Runs with PET-OMat-S in UPET 0.3.1 are used to find a crystal with a shear modulus of 130 GPa, within 3 GPa. There are 9 crystals that contain hafnium to choose from, and they are calculated one at a time.

For each candidate, the formation energy is already known from previous calculations. The table collects these values.

| candidate | structure | formation energy (eV/atom) |
|---|---|---|
| Zr7HfN8 | P2/m | -1.82 |
| HfVW2Si4 | Pmm2 | -0.18 |
| Hf3Ta2Si | P6_3/mmc | 0.05 |
| ZrHfMo2Si2 | Pmc2_1 | -0.71 |
| HfTiSi4 | Amm2 | -0.55 |
| Hf2CoPd | Heusler | -0.46 |
| ZrHfCo4 | F-43m | -0.35 |
| HfNbCrN3 | P3m1 | -1.07 |
| SrHfSb2Te2 | P4mm | -0.73 |

For crystals that contain hafnium, earlier results link formation energy and shear modulus. A higher value of one mostly comes with a lower value of the other. The choice of candidates follows this.

HfVW2Si4 is calculated first. It gives 64 GPa. The target is higher than this. A lower formation energy is needed. HfNbCrN3, with -1.07 eV/atom, yields 110 GPa. The value is below the target. The next candidate should have a lower formation energy. Zr7HfN8 has -1.82 eV/atom, and it gives 129 GPa. At 129 GPa, Zr7HfN8 is within the tolerance. The search stops here.